This brief records a search among 10 films with (0001) faces for a surface energy of 2.108 J/m² (tolerance 0.050 J/m²). Each candidate is calculated in turn with MACE at the MACE-MPA-0+D3(BJ) level. Earlier calculations provide the mean nearest-neighbour distance for every candidate, as given in the following table.

```
candidate       crystal structure    film  mean nearest-neighbour distance (Å)
Lu2O3(0001)                 P-3m1  11.4 Å                                 2.21
Mg2Pt3O8(0001)               R-3m  14.5 Å                                 2.03
ScInO3(0001)                  R-3  14.4 Å                                 2.08
AlGaO3(0001)                  R-3   4.5 Å                                 1.82
La2O3(0001)                 P-3m1   6.0 Å                                 2.42
SiO2(0001)                 P3_221   9.2 Å                                 1.60
Ge3N4(0001)                P6_3/m   7.8 Å                                 1.80
Sc2O3(0001)                  R-3c   9.4 Å                                 2.03
LiNbO3(0001)                  R-3   4.7 Å                                 1.92
Al2O3(0001)                  R-3c   4.4 Å                                 1.74
```

Earlier results for films with (0001) faces show that those with a larger mean nearest-neighbour distance mostly have a lower surface energy. This relation guides the choice of the next candidate.

The first candidate is Sc2O3(0001), with a surface energy of 1.734 J/m². Since the value falls short of the target, the next candidate has a smaller mean nearest-neighbour distance. This is LiNbO3(0001) (1.92 Å), which yields 0.678 J/m². For LiNbO3(0001), the result departs from the target despite the trend, which indicates that factors other than mean nearest-neighbour distance play a part. The search goes on. Being too low, the last result points to a smaller mean nearest-neighbour distance. SiO2(0001), with 1.60 Å, is calculated next and gives 2.400 J/m². On a linear estimate from the last two results, a mean nearest-neighbour distance of roughly 1.65 Å is required. The nearest remaining candidate is Al2O3(0001), at 1.74 Å, which yields 2.161 J/m². Drawing a straight line through the last two points gives a mean nearest-neighbour distance of approximately 1.77 Å. Among the candidates not yet calculated, Ge3N4(0001) (1.80 Å) is nearest, and it gives 2.076 J/m². This is the crystal that was sought, and the search ends here.